The aim here is a Fermi velocity of 2.680 ×10⁵ m/s for ZrMoN2 (P-6m2), to within 0.005 ×10⁵ m/s, by adjusting the pressure. Each trial is a calculation with PBEsol in ABINIT. The calculations can only be carried out at a fixed set of settings, namely 0, 2.5, 5, 7.5 and 10 GPa.

Starting at 10 GPa, the calculation returns 2.725 ×10⁵ m/s.

The first run already used a setting at one end of the available range, and its result came out too high. That leaves only settings on one side to try, so the next run uses 7.5 GPa. It gives 2.704 ×10⁵ m/s.

Drawing a straight line through the two most recent results points to about 4.6 GPa. We take the closest setting, 5 GPa, and get 2.681 ×10⁵ m/s.

This run, at 5 GPa, gives 2.681 ×10⁵ m/s and meets the target. In all, three runs were needed.